Aim: among 11 crystals that contain arsenic, find one with a minimum direct gap of 2.8 eV, within 0.1 eV. Candidates are calculated one by one with GLLB-SC in GPAW. The geometries used here were relaxed with r2SCAN beforehand. Known mean atomic mass of the candidates:

```
candidate     structure  mean atomic mass (u)
GaAs        zinc blende                 72.32
SiSnPb2As4          I-4                107.61
AlAs           P4_2/mnm                 50.95
GaAlAs2              Cm                 61.64
BaMg2As2          P-3m1                 67.16
AlGaSbAs           P3m1                 73.35
B2AsP                Cm                 31.88
As2O3              Fdd2                 39.57
Tl3AsSe3            R3m                132.14
Ga4As3F3             Cm                 56.07
FeAs2              Pnnm                 68.56
```

Since a higher mean atomic mass has mostly meant a smaller minimum direct gap for crystals that contain arsenic in earlier results, the next candidate is picked by its mean atomic mass.

As2O3 comes first. Its minimum direct gap is 5.8 eV. To come down, the next choice is SiSnPb2As4, whose mean atomic mass of 107.61 u is higher. It gives 0.7 eV. A straight line through the last two results puts the target at a mean atomic mass of about 79.59 u. Of those left, AlGaSbAs comes nearest (73.35 u) and gives 1.0 eV. The result is too low. Next comes AlAs, whose mean atomic mass is lower (50.95 u). It gives 2.8 eV. That matches the target of 2.8 eV, so this is the crystal sought, found after four runs.